The effective hole mass of crystals that contain silicon: locating a crystal with a wanted value

Here it is shown how one of 15 crystals that contain silicon can be found with an effective hole mass within 0.10 mₑ of 0.41 mₑ. Each calculation is made with PBE in VASP 6.6.1 and covers a single candidate. The structures were not relaxed in these calculations. They had already been relaxed with PBEsol. The table below gives the minimum direct gap for each candidate, as obtained in earlier calculations.

```
candidate,minimum direct gap (eV)
Si2N2O (Cmc2_1),5.043
TiSi3C4 (P3m1),1.429
Si4GeSn (Imm2),0.305
SiPbC2 (P3m1),0.746
Hf3Si3N8 (P-6),2.350
Si2GeSnO8 (Pm),2.369
SiGe3O8 (C2),3.802
ZnCdSiO4 (Imma),1.705
GeSiC2 (P3m1),3.756
SiGeO4 (C2/m),2.999
TiNiSi (half-Heusler),1.278
Si4GeC5 (I-4),2.079
SiCO4 (P2),6.603
Si3SnO8 (R3m),3.180
HfTiSiSnO8 (I-4m2),2.801
```

Earlier results for crystals that contain silicon show that those with a larger minimum direct gap mostly have a larger effective hole mass. This is used to guide the choice of the next candidate. A value of 3.82 mₑ is obtained for Hf3Si3N8, the first candidate. A smaller minimum direct gap should bring the value down, so Si4GeSn is chosen, with 0.305 eV. Its result is 0.16 mₑ. From the last two results, a straight line suggests a minimum direct gap of about 0.445 eV. The candidate closest to this is SiPbC2, with 0.746 eV, and a value of 0.32 mₑ is found. SiPbC2 meets the target with 0.32 mₑ, after three runs.